## Matching a wanted maximum zone-centre phonon frequency without LO shift within crystals that contain gallium

Among 8 crystals that contain gallium, we search for one whose maximum zone-centre phonon frequency without LO shift is 366.7 cm⁻¹ within 10.0 cm⁻¹. The candidates are calculated one by one with r2SCAN+rVV10, using VASP. The table below gives the bulk modulus for each candidate, taken from earlier calculations.

```
candidate     structure  bulk modulus (GPa)
GaN         zinc blende                 195
AlGa2SbAs2         P3m1                  67
GaSb        zinc blende                  54
AlGaSbP            Pmm2                  70
AlGa2SbP2          P3m1                  76
AlGaBiP            Pmm2                  63
Sc5GaN6           P-62m                 176
GaIn3Sb4          P-43m                  47
```

Earlier results suggest a useful rule for crystals that contain gallium: those with a higher bulk modulus mostly have a higher maximum zone-centre phonon frequency without LO shift. The search followed this rule.

For AlGa2SbP2, the first candidate, the calculated maximum zone-centre phonon frequency without LO shift is 431.2 cm⁻¹.

Since the value is too high, the next choice is GaSb, with a lower bulk modulus of 54 GPa. Its result is 223.5 cm⁻¹.

A linear estimate from the last two results gives a bulk modulus of about 69 GPa. The closest remaining candidate is AlGaSbP, at 70 GPa. It gives 403.3 cm⁻¹.

A straight-line estimate through the latest two results gives a bulk modulus of about 67 GPa. Of the candidates not yet calculated, AlGa2SbAs2 lies nearest, at 67 GPa, and yields 364.5 cm⁻¹.

This is within the tolerance of the target value, so this crystal is the one we wanted and no further candidates need to be checked.